Take InAgO2 (R-3m). Which thickness of a film with (11-20) faces gives it a band gap of 0.606 eV, to within 0.010 eV? We'll find out by running vdW-DF-cx in SIESTA. The geometries here were relaxed with PBEsol first. These calculations used them as they were. We can't pick any setting we like. We can run at 4.9, 6.6, 8.2 and 9.9 Å, and only there.

The first run is at 4.9 Å, and it gives 0.692 eV. Too high at the extreme setting. So we can drop that end and look only the other way. 8.2 Å is next. The result is 0.509 eV. Now we've bracketed it. The answer is somewhere between 4.9 Å and 8.2 Å. Next run: 6.6 Å. Result: 0.601 eV. Target met. At 6.6 Å the result is 0.601 eV, after three runs in total.